**Search for the pressure at which V3Si (Pm-3n) reaches a set volume per atom**

Using Quantum ESPRESSO 7.5 with PBEsol, I determine at which pressure the volume per atom of V3Si (Pm-3n) is 12.4 Å³, to within 0.1 Å³. I can run the calculations only at the following settings: 0, 4, 8 and 12 GPa.

I begin with a run at 0 GPa and obtain 12.6 Å³.
The last run left the value too high. Given that pressure lowers the volume per atom, the next setting should be 8 GPa. With it I get 12.1 Å³.
I estimate the target at about 3.2 GPa with a straight line through the previous two runs. Running at 4 GPa, the nearest setting, I obtain 12.3 Å³.
With this the target is met, and I close the search after three runs.